## Selecting from crystals of 5 elements by effective hole mass

Among 9 crystals of 5 elements, one with an effective hole mass of 0.65 mₑ, within 0.08 mₑ, is sought. Candidates are calculated one at a time with PBEsol in Quantum ESPRESSO.

Earlier calculations give the band gap of each candidate, as listed below.

```
candidate,structure,band gap (eV)
Li3AlGaInO6,Cm,3.4
Al2Ga4SbAs4P,C2,0.6
YAlGaInN4,Cm,1.2
Ca2MgP2H4O10,P-1,5.6
ZrHfSn2Pb4O12,Amm2,2.3
SrZr2Nb2Pb2O12,R-3m,2.2
NaLiTiMoO6,R3,2.4
YSc4Al2InN8,Pm,0.7
Sc6Al4GaInN12,P-1,1.1
```

The choice rests on earlier results for crystals of 5 elements, in which a larger band gap mostly comes with a larger effective hole mass. Calculated first, Ca2MgP2H4O10 gives an effective hole mass of 2.94 mₑ. The result is too high. Next is SrZr2Nb2Pb2O12, whose band gap is smaller at 2.2 eV, and it gives 1.56 mₑ. Too high, so the search moves to a smaller band gap. YSc4Al2InN8, at 0.7 eV, gives 0.51 mₑ. A straight line through the last two results puts the target at a band gap of about 0.9 eV. Of those left, Sc6Al4GaInN12 comes nearest (1.1 eV), and it gives 0.59 mₑ. This crystal meets the target within the tolerance, which ends the search.